The aim is to find the biaxial strain in the (001) plane at which Nb3Ir (Pm-3n) has a density of 11.35 g/cm³, within 0.04 g/cm³. The density is calculated with PET-OMAD-S in UPET. Calculations are available only at -2.4, -1.2, 0, +1.2 and +2.4 %.

At -2.4 %, the first run yields 12.06 g/cm³. Given that stretching a crystal usually lowers its density and that the present value is too high, the next run uses -1.2 %. Its result is 11.87 g/cm³. From a linear estimate through the last two points, the target lies at about +2.1 %. The run at the nearest available setting, +2.4 %, gives 11.34 g/cm³. This run is within the tolerance, and the search concludes after three runs.